A crystal with a chosen elastic constant C44 among crystals of space group I-4

We search 11 crystals of space group I-4 for an elastic constant C44 of 28.1 GPa, within 0.8 GPa, calculating one candidate at a time with Stillinger-Weber in LAMMPS. The table lists the mean nearest-neighbour distance of every candidate, taken from earlier calculations.

| candidate | mean nearest-neighbour distance (Å) |
|---|---|
| Cd4HgTe5 | 2.80 |
| CdHg4Te4Se | 2.72 |
| ZnHg4Te4Se | 2.65 |
| Hg5Te4Se | 2.72 |
| Cd4HgSe5 | 2.62 |
| Zn2CdHgTe4 | 2.69 |
| Zn4TeSe2S | 2.44 |
| Zn4HgTe5 | 2.66 |
| Cd5Te4Se | 2.72 |
| Cd4HgS5 | 2.53 |
| Zn5Te4Se | 2.56 |

For crystals of space group I-4, previous calculations show a trend: as the mean nearest-neighbour distance rises, the elastic constant C44 mostly falls. A larger mean nearest-neighbour distance therefore suggests a lower elastic constant C44. The calculation for Zn4HgTe5, the first candidate, gives 21.9 GPa. To raise the result, we choose Zn5Te4Se, whose mean nearest-neighbour distance of 2.56 Å is smaller. The calculation gives 28.2 GPa. That settles the search: this crystal is the one wanted.